The biaxial strain in the (0001) plane at which the in-plane stress of ZrTiN2 (P-6m2) reaches 3.93 GPa, within 0.80 GPa, is determined from PET-OMAD-S calculations performed with UPET. Calculations were restricted to -1.5, -0.75, +0.75 and +1.5 %.

An initial run at −1.5 % yields −8.50 GPa. The current value was too low. Given that more stretching needs more tensile stress, a run at −0.75 % was carried out, and −4.24 GPa was found. From a straight line through the two most recent results, the target is expected at about +0.69 %. At +0.75 %, the nearest available setting, 4.05 GPa is obtained. With this value, the target of 3.93 GPa is reached within the tolerance after three runs, and the search was stopped.